## Searching among crystals of space group P-43m for a chosen band gap

Which of 12 crystals of space group P-43m has a band gap of 0.682 eV, to within 0.100 eV? To find out, the band gap is calculated for one candidate at a time with mBJ in VASP. The crystal structures had already been relaxed with PBEsol before these calculations were made. Each candidate comes with a known mean atomic mass, listed here:

```
candidate  mean atomic mass (u)
GaIn3As4                  89.23
Y3AlN4                    43.72
Mg3ZnSe4                  56.77
Al4Sb3As                  68.52
GaB3As4                   50.23
In4Sb3P                  106.94
B4AsN3                    20.02
Zn3CdS4                   54.60
Ga3InN4                   47.50
Hg4Se3S                  133.92
Zr3TiO8                   37.46
Zn3CdO4                   46.57
```

Previous results for crystals of space group P-43m suggest a useful rule: where the mean atomic mass is higher, the band gap is mostly smaller. The search makes use of this. The search opens with Zn3CdO4, and the result is 2.073 eV. That is too high, so the next candidate should have a higher mean atomic mass: GaIn3As4, with 89.23 u. It gives 0.735 eV. That settles it: this is the crystal that meets the target of 0.682 eV.